### Finding the strain along [0001] under uniaxial stress at which AuSn (NiAs type) reaches a given Fermi velocity

We searched for the strain along [0001] under uniaxial stress that brings the Fermi velocity of AuSn (NiAs type) to 11.99 ×10⁵ m/s within 0.01 ×10⁵ m/s, using r2SCAN in the unnamed code. The calculations are limited to -1, -0.5, 0, +0.5 and +1 %.

The first run, at 0 %, gives 12.05 ×10⁵ m/s. This exceeds the target, but a single run cannot show the direction. At −0.5 %, the second run yields 12.06 ×10⁵ m/s. The step went astray. At +0.5 %, on the other side, the result is 12.03 ×10⁵ m/s. Right direction, too short a step. Going on to +1 % gives 11.99 ×10⁵ m/s. This lies close enough to the target of 11.99 ×10⁵ m/s, and the search is complete after four runs.